Target strain normal to the plane for Al3As2P (P3m1): search over biaxial strain in the (0001) plane

For Al3As2P (P3m1), the biaxial strain in the (0001) plane is varied until the strain normal to the plane comes to 1.39 % within 0.10 %. Runs use UPET 0.3.1 with PET-OMAD-S. The available settings are -2.4, -1.2, +1.2 and +2.4 %. Runs at other settings are not possible.

At +1.2 %, the first calculation gives −0.65 %.

With the value too low, the search moves toward −1.2 % because a crystal that is stretched in a plane usually gets thinner across it. That run gives 0.69 %.

The linear estimate from the last two runs is about −2.5 %. The next run uses the nearest available setting, −2.4 %, and gives 1.41 %.

This meets the target 1.39 % within the tolerance. The search ends here, after three runs.